Which of 14 films with (10-10) faces has a surface energy of 1.51 J/m², within 0.10 J/m²? We calculate the surface energy with PET-MAD-S 1.6 in UPET, one candidate after another.

For each candidate, the mean nearest-neighbour distance is already known from earlier calculations:

```
candidate          crystal structure    film  mean nearest-neighbour distance (Å)
CaLi2(10-10)                P6_3/mmc   5.3 Å                               3.1690
HfTi2N3(10-10)                 P-3m1  10.7 Å                               2.0540
VBe2(10-10)                 P6_3/mmc   3.8 Å                               2.1677
TiNbAl2Ru4(10-10)               R-3m   3.7 Å                               2.4486
Zr3CN2(10-10)                  P-3m1   8.5 Å                               2.1585
K2HgAs(10-10)               P6_3/mmc   4.5 Å                               2.9432
ScAgGe(10-10)                  P-62m   9.8 Å                               2.6902
InAs(10-10)                 wurtzite   3.7 Å                               2.6012
Ti2Ga(10-10)                P6_3/mmc  15.5 Å                               2.6278
ZnHgSe2(10-10)                P6_3mc   3.6 Å                               2.4285
NiCuSb2(10-10)                 P-3m1   3.5 Å                               2.5259
Pb3Te2S(10-10)                 P-3m1   7.8 Å                               2.9543
TaN(10-10)                     P-62m  10.6 Å                               2.0095
Zr2CN(10-10)                   P-3m1   8.4 Å                               2.2587
```

The choice follows a trend from earlier results for films with (10-10) faces: where the mean nearest-neighbour distance is larger, the surface energy is mostly lower.

For the first candidate, Ti2Ga(10-10), the calculation yields 2.27 J/m². We continue with K2HgAs(10-10), whose mean nearest-neighbour distance is larger at 2.9432 Å, because the last result is too high. This yields 0.18 J/m². A straight line through the last two results puts the target at a mean nearest-neighbour distance of about 2.7425 Å. Of the remaining candidates, ScAgGe(10-10) comes closest, with 2.6902 Å, and gives 1.52 J/m². This crystal is the one the search looks for, so it ends here.